We ask which of 16 crystals of three elements has an elastic constant C11 of 336.14 GPa, within 10.00 GPa, and calculate the elastic constant C11 one candidate at a time with SevenNet-0 in SevenNet. From earlier calculations, the mean nearest-neighbour distance of each candidate is known:

```
candidate           mean nearest-neighbour distance (Å)
Si7PbC8 (P3m1)                                   1.9202
TaSi7C8 (R3m)                                    1.9012
Fe5Ni2Pt3 (P4/mmm)                               2.5861
GaInAs2 (I-42d)                                  2.5476
Zr2MoN3 (P-3m1)                                  2.2438
TaSi3C4 (P3m1)                                   1.9093
TaNbN (P4/nmm)                                   2.2640
YSc2N3 (P-3m1)                                   2.3089
Hf2TaC3 (I4/mmm)                                 2.2716
Mg6CdSn (P4/mmm)                                 3.1367
VFe2Sn (Heusler)                                 2.5894
Sr4Hf3O10 (I4/mmm)                               2.2089
YGaN2 (P4/mmm)                                   2.3055
Ta4CN (P31m)                                     2.1740
Y2AlN3 (P6_3mc)                                  2.0936
ZnPtSe2 (P-3m1)                                  2.6355
```

Earlier work on crystals of three elements shows the elastic constant C11 mostly falling as the mean nearest-neighbour distance rises, so candidates with a larger mean nearest-neighbour distance are expected to have a lower elastic constant C11.

GaInAs2 comes first and gives 71.36 GPa. The value falls short, so we move to TaSi7C8, with a smaller mean nearest-neighbour distance of 1.9012 Å. It returns 366.14 GPa. From a linear estimate, the target lies at a mean nearest-neighbour distance of about 1.9670 Å. Among the candidates left, Si7PbC8 is closest with 1.9202 Å, giving 319.53 GPa. The result falls short of the target. We therefore pick TaSi3C4, whose mean nearest-neighbour distance is smaller at 1.9093 Å, and obtain 329.73 GPa. That meets the target of 336.14 GPa: TaSi3C4 gives 329.73 GPa, after four runs in total.